Locating a crystal with a set volume per atom among crystals of the NiAs type

Calculations with PET-OMat-S in UPET are made for one candidate at a time to find which of 9 crystals of the NiAs type has a volume per atom of 14.0 Å³ to within 0.2 Å³. For guidance, the mean atomic mass of each candidate is known and tabulated here.

| candidate | mean atomic mass (u) |
|---|---|
| PdGe | 90 |
| CoAs | 67 |
| PtSn | 157 |
| CoBi | 134 |
| CoP | 45 |
| MnSb | 88 |
| RhAs | 89 |
| FePd | 81 |
| CoSb | 90 |

Among crystals of the NiAs type, a higher mean atomic mass has mostly gone with a larger volume per atom in earlier results, and the search uses this to choose the next candidate. PdGe is calculated first and gives 17.3 Å³. This is too high, so a crystal with a lower mean atomic mass is next: CoP, with 45 u. It gives 12.0 Å³. Linear estimate from the last two points: mean atomic mass about 62 u. The closest remaining candidate is CoAs, at 67 u, which yields 13.9 Å³. That matches the target of 14.0 Å³, so this crystal is the one sought. The search is complete after three runs.